In this example we had 9 crystals that contain rubidium and wanted to find one with a minimum direct gap of 5.9 eV, within 0.2 eV. We calculated the minimum direct gap with WC in FLEUR, one candidate at a time. As a first step, done beforehand, the crystal structures had been relaxed with PBE.

The mean atomic mass of each candidate was known beforehand and is listed below.

| candidate | structure | mean atomic mass (u) |
|---|---|---|
| RbPb2PBr2 | P-6m2 | 115 |
| RbGeIBr2 | P4/mmm | 89 |
| Rb2HfCl6 | Fm-3m | 62 |
| Rb2KGaF6 | Fm-3m | 39 |
| Rb2BrCl | P4/mmm | 72 |
| RbF | CsCl type | 52 |
| CsRbF2 | R-3m | 64 |
| Rb2HCl | P4/mbm | 52 |
| RbF | rock salt | 52 |

We used a trend seen in earlier results for crystals that contain rubidium: those with a higher mean atomic mass mostly had a smaller minimum direct gap. This guided which candidate we picked.

1. As the first candidate we took Rb2HCl. The result was 3.4 eV.
2. We were below the target. Following the rule of thumb, we tried Rb2KGaF6, whose mean atomic mass of 39 u is lower. The result was 5.9 eV.

Its result fell within the tolerance of the target, and we ended the search after two runs.